**Finding the pressure that gives CoNiRuSi6 (Imm2) a chosen lattice parameter a**

The goal is a lattice parameter a of 3.745 Å for CoNiRuSi6 (Imm2), with a tolerance of 0.004 Å. We vary the pressure and calculate each case with r2SCAN in VASP. The choice is restricted. Runs are possible at 0, 3, 6 and 9 GPa, and not at values in between.

At 3 GPa, the starting point, the value comes out as 3.757 Å. Here the result is too high. Since pressure usually shortens the lattice parameters, we can tell where to look rather than guess. The next run uses 6 GPa, and it yields 3.738 Å. No available setting meets the target. Between the neighbours 3 GPa and 6 GPa the result crosses 3.745 Å, but both miss it by more than the tolerance. The nearer one is 6 GPa, which gives 3.738 Å. Drawing a straight line between them, we would expect the target at about 4.9 GPa.